The aim was to find the biaxial strain in the (100) plane at which the density of AlB3N4 (P-4m2) reached 3.42 g/cm³, within 0.01 g/cm³. Calculations with GFN1-xTB in tblite were used. Runs were possible only at -2.25, -1.5, -0.75 and 0 %.

The first run, at 0 %, gave 3.34 g/cm³. The value so far was too low. Since stretching a crystal usually lowers its density, the next run used -1.5 %, which gave 3.42 g/cm³. This was close enough to 3.42 g/cm³ to end the search. In total it took two runs.